## Which of the crystals of space group R3m comes closest to the wanted volume per atom

The goal is a crystal with a volume per atom of 29.803 Å³, within 0.700 Å³, from among 10 crystals of space group R3m. Each candidate is computed separately using PBEsol in SIESTA 5.4.2. The candidates and their known mean atomic masses are listed here.

\begin{tabular}{lr}
\hline
candidate & mean atomic mass (u) \\
\hline
MnCdSe2 & 81.3 \\
Cu4TeSeS2 & 65.6 \\
Cd2TeS & 96.1 \\
GaAlSb2 & 85.1 \\
In5Sb2As3 & 104.2 \\
CdHg4S5 & 107.5 \\
ZrTaSiC & 78.1 \\
Al4InP5 & 37.8 \\
Si6GeSnC6 & 30.9 \\
GaBN2 & 27.1 \\
\hline
\end{tabular}

Among crystals of space group R3m, a higher mean atomic mass has mostly gone with a larger volume per atom in earlier results. The choice of candidates follows this.

For the first candidate, Si6GeSnC6, the calculated volume per atom is 12.415 Å³.

The result falls short of the target. The next candidate should have a higher mean atomic mass, and Cd2TeS, at 96.1 u, is chosen. It yields 29.404 Å³.

The result matches the target of 29.803 Å³ within the tolerance. This crystal is the one looked for.